At which biaxial strain in the (110) plane does the strain normal to the plane of LiCl (rock salt) reach −0.57 %, within 0.10 %? We answered this with calculations using LDA in SIESTA. The available runs are restricted to -2, -1, +1 and +2 %, and intermediate settings were not computed.

The first run, at +2 %, gives −0.99 %.

So far the result is too low. Because a crystal that is stretched in a plane usually gets thinner across it, the search continued with +1 % and obtained −0.50 %.

The result falls within the tolerance, so no further runs are needed. In total the search took two runs.

To reach exactly −0.57 %, the interpolated setting would be about +1.14 %.